# Finding the biaxial strain in its plane at which Mo2TeS3 (single layer) reaches a target mean nearest-neighbour distance

Here the task is to find which biaxial strain in its plane gives Mo2TeS3 (single layer) a mean nearest-neighbour distance of 2.437 Å, within 0.002 Å, and PBEsol calculations in GPAW 26.7.0 do the work. Now, runs can be done at -3, -1.5, 0, +1.5 and +3 %, but not at any other setting.

First we try −3 %. That gives 2.419 Å.
The value so far is too low, and since stretching a crystal usually moves its atoms apart, the next setting to try is 0 %, which gives 2.437 Å.
That result is within the tolerance, and the search ends.